## Solution: tuning the maximum zone-centre vibration frequency of NbC (WC type) through the share of Nb replaced by Ta

Question: for which share of Nb replaced by Ta is the maximum zone-centre vibration frequency of NbC (WC type) equal to 514 cm⁻¹, within 1 cm⁻¹? I settle it with calculations at the PBEsol level in the unnamed plane-wave code. The settings available to me are 0, 33.3, 66.7 and 100 %, and nothing in between.

Starting at 66.7 %, I get 528 cm⁻¹.

The value is above the target. To learn which direction lowers it, I run a second point at 0 % and get 514 cm⁻¹. That is close enough to the target of 514 cm⁻¹, and I stop.